### Matching a wanted minimum direct gap among crystals that contain sulfur

The question is which of 11 crystals that contain sulfur has a minimum direct gap of 1.64 eV, within 0.10 eV. The minimum direct gap is calculated with PBE in ABINIT, for one candidate at a time. The following table gives the mean atomic mass of every candidate. This property is known in advance.

```
candidate       structure  mean atomic mass (u)
YCuS2               I-42d                  54.1
Mg2ZnCd3Se5S         P3m1                  73.2
V2S5                 Pmmn                  37.5
Al2S3                P6_1                  30.0
CdS           zinc blende                  72.2
MgS                P6_3mc                  28.2
Cd2SeS               P3m1                  84.0
LiGaS2                R3m                  35.2
SnS                  Pnma                  75.4
Ge4SN4O                Cm                  39.5
ZnS                P6_3mc                  48.7
```

Earlier work on crystals that contain sulfur gives a rule. A higher mean atomic mass mostly means a smaller minimum direct gap. The search follows this rule.

1. The search starts with Mg2ZnCd3Se5S. It gives 0.90 eV.
2. The result is too low. The next candidate is YCuS2, with a lower mean atomic mass of 54.1 u. It gives 1.60 eV.

The value is close enough to 1.64 eV. This crystal is therefore the answer.